For NaF (rock salt), the biaxial strain in the (001) plane is varied until the density comes to 2.754 g/cm³, within 0.006 g/cm³. The calculations use SevenNet-l3i5 in SevenNet 0.13.0. The available settings are -1.6, -0.8, 0, +0.8 and +1.6 %, and runs at any other setting are not possible.

Starting at 0 % gives 2.690 g/cm³. The search moves to −0.8 %, because the value is too low and stretching a crystal usually lowers its density. At −0.8 % the result is 2.722 g/cm³. From the last two runs, a linear estimate gives roughly −1.60 %. The closest setting that can be used is −1.6 %. It yields 2.754 g/cm³. That meets the target of 2.754 g/cm³. Search complete.

The runs are summarized below in the order in which they were performed.

| strain (%) | density (g/cm³) |
|---|---|
| 0 | 2.690 |
| −0.8 | 2.722 |
| −1.6 | 2.754 |